Goal: find, among 9 crystals of three elements, a crystal whose elastic constant C11 is 84.09 GPa within 20.00 GPa. Calculations use PET-OMat-S in UPET 0.3.1, one candidate at a time.

Previous calculations give these volumes per atom for the candidates.

```
candidate  structure  volume per atom (Å³)
KSnAs         P6_3mc                  32.8
Rb5Cd2As3     I4/mmm                  34.8
NiAuPd2         P3m1                  15.0
TiVGe         P4/nmm                  15.2
WMoN2          P-3m1                  10.1
ZrTa2N3          P-6                  12.1
SrZrPt4        F-43m                  18.9
La2CuPd       P4/mmm                  24.7
PdPtGe         I-4m2                  17.0
```

Earlier results for crystals of three elements show that those with a larger volume per atom mostly have a lower elastic constant C11. This guides the choice among the candidates.

1. For TiVGe, the first candidate, the calculated elastic constant C11 is 166.02 GPa.
2. The result lies above the target, so the search moves to a larger volume per atom. SrZrPt4, at 18.9 Å³, gives 215.92 GPa.
3. Moving on, since the result for SrZrPt4 went away from the target and does not fit the tendency. The volume per atom does not settle everything. With the value too high, La2CuPd comes next for its larger volume per atom of 24.7 Å³, and it gives 79.42 GPa.

That matches the target within tolerance, and the search ends with this crystal.